Y2InN3 (P-3m1): strain along [0001] under uniaxial stress required for a given mean nearest-neighbour distance

The aim was to find the strain along [0001] under uniaxial stress at which the mean nearest-neighbour distance of Y2InN3 (P-3m1) reached 2.3754 Å, within 0.0008 Å. This was determined by calculations with LDA in VASP 6.6.1. The available settings were limited to -2, -1, 0, +1 and +2 %, and no runs were made at other values.

The first run, at 0 %, gave 2.3714 Å. It was known that stretching a crystal usually moves its atoms apart. As the value was too low, +1 % was chosen next, and it gave 2.3758 Å. With this value inside the tolerance, the search was complete after two runs.